Among 11 crystals of four elements, one with a band gap of 3.02 eV is sought. The tolerance is 0.10 eV. Candidates are calculated one after another with RPBE in GPAW 26.7.0. A prior relaxation with PBE provided the structures for these calculations. The table below lists the known mean atomic mass of each candidate.

| candidate | structure | mean atomic mass (u) |
|---|---|---|
| Si2Ge3Sn6Pb | C2 | 99.46 |
| AuHg2PtGe2 | R-3m | 156.41 |
| KHf2BiO6 | Pmm2 | 70.11 |
| CsYCdTe3 | Cmcm | 119.50 |
| CdHgTeSe | R3m | 129.89 |
| CaMnI2F2 | R-3m | 64.47 |
| SrZr2PbO6 | Amm2 | 57.33 |
| ZrHfPb2O6 | P4mm | 78.01 |
| Mg2HfTiO6 | Pmm2 | 37.10 |
| Al2Ga2AsP3 | Cm | 45.16 |
| Tl3BiSbCl9 | P3m1 | 90.21 |

The choice of candidates is guided by earlier results. For crystals of four elements, those with a higher mean atomic mass mostly have a smaller band gap.

Candidate 1 is Si2Ge3Sn6Pb, with a band gap of 0.00 eV. The result is too low. So the search turns to a lower mean atomic mass. The choice is Mg2HfTiO6, at 37.10 u. Its result is 2.98 eV. The target of 3.02 eV is reached within the tolerance. This crystal is the answer, found after two runs.